This entry searches for the thickness of a film with (010) faces at which Al2Ga2AsP3 (Cm) has an ionisation energy of 5.60 eV, within 0.01 eV. All runs use PBE in ABINIT. Runs are available only at 3.9, 5.9, 7.8 and 9.8 Å.

The search starts at 3.9 Å. The result is 5.80 eV. The first run sat at an extreme setting and came out too high. That leaves settings on one side only. 5.9 Å is next. It gives 5.62 eV. The value moved the right way, not far enough. Going on to 7.8 Å gives 5.59 eV. This is within the tolerance. The search ends.